Using PET-OMat-S in UPET, we searched for the pressure that brings the lattice parameter a of Co3IrSi3Ge (R3) to 6.368 Å, with a tolerance of 0.004 Å. The calculations could only be carried out at 0, 2.5, 5 and 7.5 GPa, so the answer has to be read from these settings.

We began at 0 GPa and obtained 6.446 Å.

The value obtained so far was too high, and since pressure usually shortens the lattice parameters, the search moved to 2.5 GPa, which gave 6.419 Å.

The last two runs, joined by a straight line, point to about 7.2 GPa. At 7.5 GPa, the nearest setting we could use, the calculation gave 6.369 Å.

The result matches the target of 6.368 Å within the tolerance, and with three runs made the search was finished.